Screening crystals of space group P-3m1 for a target maximum zone-centre phonon frequency without LO shift

The task was to identify which of 12 crystals of space group P-3m1 has a maximum zone-centre phonon frequency without LO shift of 392.94 cm⁻¹ within 10.00 cm⁻¹. The maximum zone-centre phonon frequency without LO shift was computed successively for individual candidates with PET-OMat-S in UPET. The bulk modulus of each candidate, known from earlier calculations, is listed in the following table.

| candidate | bulk modulus (GPa) |
|---|---|
| LaMg2Ge2 | 50.97 |
| Cu5AuSn6 | 72.32 |
| MnFe2Ni9 | 178.66 |
| TiTa2CN2 | 283.96 |
| VFe2N3 | 173.34 |
| MnZnS2 | 77.54 |
| Hf2CrN3 | 247.91 |
| Mn3Ga2Co6Sb | 182.60 |
| NiAgSn2 | 71.32 |
| Ni3Au5Sn8 | 83.05 |
| SrAg2S2 | 55.79 |
| TlIr2Si2 | 121.55 |

For crystals of space group P-3m1, earlier results indicate that the maximum zone-centre phonon frequency without LO shift is mostly higher where the bulk modulus is higher. The search made use of this relation. The calculation for NiAgSn2, taken first, gives 208.70 cm⁻¹. The value lies below the target. The next candidate, VFe2N3, has a higher bulk modulus of 173.34 GPa and gives 478.74 cm⁻¹. Fitting a straight line to the last two points, the target corresponds to a bulk modulus near 140.93 GPa. TlIr2Si2, at 121.55 GPa, is the nearest candidate left and yields 386.67 cm⁻¹. The result lies within the tolerance, and this crystal is therefore the one sought.